Among 10 crystals of four elements, we look for a crystal whose extinction coefficient at 589 nm equals 0.268 within 0.060. Each candidate is calculated in turn with PBEsol in VASP. Earlier calculations provide the minimum direct gap for every candidate, as the following table shows.

\begin{tabular}{lrr}
\hline
candidate & structure & minimum direct gap (eV) \\
\hline
MgBe3Ge4P8 & C2 & 1.0 \\
LaAl2BiO6 & P-3m1 & 2.5 \\
Ta2PbBi2O9 & I4/mmm & 2.7 \\
Sc2In2As3F3 & C2 & 0.2 \\
CaMg2PN & P4/mmm & 0.2 \\
Sc2In2N3F3 & C2 & 2.0 \\
CsMg4AsN2 & P4/mmm & 0.3 \\
CdCu2SiTe4 & Ama2 & 0.2 \\
YScC3N6 & Cm & 2.2 \\
Mg2SiSnAs4 & I-4 & 1.0 \\
\hline
\end{tabular}

We rely on earlier results for crystals of four elements, in which a larger minimum direct gap mostly accompanies a lower extinction coefficient at 589 nm, to select among the candidates. The first candidate, CaMg2PN, gives 0.659. Being above the target, this points to a crystal with a larger minimum direct gap, and MgBe3Ge4P8, at 1.0 eV, yields 0.324. This crystal is the one sought, and the search ends.